Selecting from crystals of space group P3m1 by band gap

The question here is which of 12 crystals of space group P3m1 has a band gap of 0.772 eV, within 0.100 eV. The band gap is calculated one candidate at a time with G0W0@PBE in VASP. Structural relaxation had been done separately, with LDA, prior to the calculations reported here.

Known values of the mean atomic mass for the candidates are collected in this table.

| candidate | mean atomic mass (u) |
|---|---|
| Sc2InN3 | 41.1 |
| GaAlSb2 | 85.1 |
| Al3GaIn2N6 | 38.7 |
| MgZn2CdO4 | 41.4 |
| YScAlN3 | 33.8 |
| YScGaN3 | 40.9 |
| ScAlN2 | 25.0 |
| AlBN2 | 16.5 |
| ScInN2 | 46.9 |
| MgZn2Se3 | 65.3 |
| YGaBiN3 | 68.3 |
| MgZn2S3 | 41.9 |

Earlier results for crystals of space group P3m1 show that those with a higher mean atomic mass mostly have a smaller band gap. This guides the choice of the next candidate. Starting with YScAlN3, we obtain a band gap of 0.968 eV. The result lies above the target. We therefore move to a higher mean atomic mass and calculate Al3GaIn2N6 (38.7 u), which yields 3.006 eV. The step to Al3GaIn2N6 increased the distance to the target. Clearly the mean atomic mass does not account for everything, so we continue. To bring the value down, we go to a higher mean atomic mass. The candidate MgZn2Se3, at 65.3 u, gives 2.794 eV. That is above the target, so we choose GaAlSb2, whose mean atomic mass of 85.1 u is higher. It gives 0.851 eV. Since this is within the tolerance of the target, no further crystals need to be examined.